At what biaxial strain in the (001) plane does the minimum direct gap of TiSiO4 (Pnc2) come to 2.62 eV (within 0.01 eV)? To find out, we ran LDA calculations in GPAW 26.7.0. All geometries were relaxed with PBE beforehand. The available settings are -3, -2, -1 and 0 %, and no others can be run.

Our first run is at -1 %, with a result of 2.72 eV. That is too high, and from one run we cannot tell which way to go, so the second run is at -3 %. It gives 2.81 eV.

The last step went the wrong way, so the next run is on the other side, at 0 %. It gives 2.61 eV. That lands within the tolerance, so we are done after three runs.